At what thickness of a film with (10-10) faces does MgSe (wurtzite) arrive at a mean nearest-neighbour distance of 2.5434 Å, give or take 0.0020 Å? The search below answers this with PET-MAD-S 1.6 calculations in UPET. Runs are available at 7.3, 11, 14.6 and 18.3 Å and at no other settings.

Starting at 7.3 Å, the calculation returns 2.4970 Å. Since the opening run was already at an extreme setting and fell short, the search could only move in one direction from there. It turned next to 14.6 Å, which yields 2.5333 Å. The last step went the right way but not far enough, so the next run goes further, to 18.3 Å. It gives 2.5421 Å. This result is close enough to the target of 2.5434 Å, and the search stops.